Searching among crystals that contain iron for a prescribed net spin moment per atom

Which of 11 crystals that contain iron attains a net spin moment per atom of 0.325 μB, within a tolerance of 0.050 μB? Candidates are calculated in turn, at the PBEsol level in GPAW 26.7.0. Structural relaxation had been carried out in advance with PBE. From earlier work, the density of states near the Fermi level is available for each of the candidates, and is collected in the following table.

| candidate | structure | DOS within 0.2 eV of the Fermi level (states/eV per atom) |
|---|---|---|
| Fe2PdIr | P4/mmm | 1.129 |
| Fe3GeS4O | P-6m2 | 1.107 |
| FeNi4Pd2Pt | P4mm | 1.243 |
| CdFe4PbB4 | Cmmm | 0.599 |
| NaNb2FeO6 | P4/mmm | 0.604 |
| FePdPt | P3m1 | 0.791 |
| FeCoNi2B2 | Fmm2 | 0.931 |
| Mn3FeP4 | Pm | 0.648 |
| FeMo3N4 | P2/m | 0.604 |
| Fe5Pt2Os | Cmmm | 1.220 |
| Mn3Fe5Pt2 | R-3m | 1.542 |

In earlier results for crystals that contain iron, the densities of states near the Fermi level and net spin moments per atom have mostly risen together, a higher density of states near the Fermi level usually meaning a larger net spin moment per atom. The selection follows this pattern.

We begin with FeNi4Pd2Pt, which gives 0.803 μB. This is too high, so a crystal with a lower density of states near the Fermi level is taken next: FeCoNi2B2, whose density of states near the Fermi level is 0.931 states/eV per atom. It gives 0.504 μB. The two most recent results, taken as lying on a straight line, indicate a density of states near the Fermi level of approximately 0.744 states/eV per atom. FePdPt, with 0.791 states/eV per atom, is closest to this and yields 1.220 μB. With FePdPt, the value has moved in the wrong direction, so factors other than the density of states near the Fermi level must play a part. The search goes on. The next candidate, NaNb2FeO6, has a lower density of states near the Fermi level, namely 0.604 states/eV per atom, since the last result was too high. Its value is 0.332 μB. As the value lies within the tolerance of the target, this crystal is the one sought, found after four runs.